We want to find, among 10 crystals that contain niobium, one with a band gap of 1.7 eV, give or take 0.1 eV. I calculate the band gap with LDA in the unnamed plane-wave code for one candidate after the other.

Below, each candidate is listed with its mean atomic mass, which was known beforehand.

| candidate | mean atomic mass (u) |
|---|---|
| Nb3Sn (Pm-3n) | 99.4 |
| NbBr5 (Pnma) | 82.1 |
| NaNbO3 (P4/mbm) | 32.8 |
| Mg2NbN3 (Cmcm) | 30.6 |
| Nb4GaSe8 (F-43m) | 82.5 |
| NbRu (CsCl type) | 97.0 |
| LiNbO3 (R3c) | 29.6 |
| Nb8N5 (Cmmm) | 62.6 |
| NbAs (I4_1md) | 83.9 |
| Mg2NbN3 (C2/m) | 30.6 |

In earlier results for crystals that contain niobium, the ones with a higher mean atomic mass were mostly the ones whose band gap was smaller, and that guided the order of the search.

The first calculation, for NbRu, gave 0.0 eV. Since the result is below the target, I moved to a lower mean atomic mass and took Nb8N5 (62.6 u), which gave 0.0 eV. The result lies below the target. The next candidate was LiNbO3, with a lower mean atomic mass of 29.6 u, and it gave 3.5 eV. Too high, so the search moved to a higher mean atomic mass. The next candidate, NaNbO3 with 32.8 u, gave 1.7 eV. Since that is close enough to 1.7 eV, this crystal is the one the search was meant to find, and the search ends after four runs.